The task is to find the strain along [100] under uniaxial stress at which Y3Al2GaIn2N8 (Cm) has a band gap of 1.13 eV, to within 0.01 eV, using calculations with AM05 in VASP. All calculations start from structures that were relaxed with PBEsol in a previous step. The calculations in this exercise can only be run at the following settings: -2.4, -1.2, 0, +1.2 and +2.4 %.

Our first run is at -1.2 %, and it comes out at 1.28 eV. That is above the target, but one point is not enough to know in which direction to move. A second run at +1.2 % gives 1.21 eV. The last step went in the right direction but not far enough, so we go on to +2.4 %, which gives 1.13 eV. Since the value now falls within the tolerance, no further runs are needed, and the search finishes after three runs.

The runs discussed so far are summarised below, in the sequence in which they were performed.

```
strain (%)	band gap (eV)
-1.2	1.28
1.2	1.21
2.4	1.13
```